# Crystals that contain titanium screened for a target bulk modulus

This entry records the search for a crystal, among 10 crystals that contain titanium, with a bulk modulus of 152.14 GPa, within 4.00 GPa. The bulk modulus is calculated with SevenNet-l3i5+D3(BJ) in SevenNet, one candidate at a time.

The following table lists the formation energy of the candidates, taken from previous calculations.

| candidate | structure | formation energy (eV/atom) |
|---|---|---|
| Ti2NiPtGe2 | P-4m2 | −0.809 |
| TiC3O8 | C2 | −1.374 |
| Mg2TiGeO6 | R3 | −2.602 |
| MgTiO3 | C2/m | −2.973 |
| HfTiSe4 | Pc | −1.075 |
| HfTi2Pb3O9 | Cm | −2.451 |
| Ba2HfTiSe6 | Fm-3m | −1.534 |
| MgTiO3 | cubic perovskite | −2.558 |
| HfTiPb2O6 | P4mm | −2.500 |
| HfTiI8 | P2 | −1.144 |

For crystals that contain titanium, previous results show a tendency for the bulk modulus to be lower where the formation energy is higher. This is used to guide the search.

The initial calculation, for HfTiI8, returns 12.53 GPa. With the value too low, MgTiO3 (C2/m) is chosen next for its lower formation energy of −2.973 eV/atom. The calculation returns 153.88 GPa. The result is within the tolerance, and the search ends with this crystal.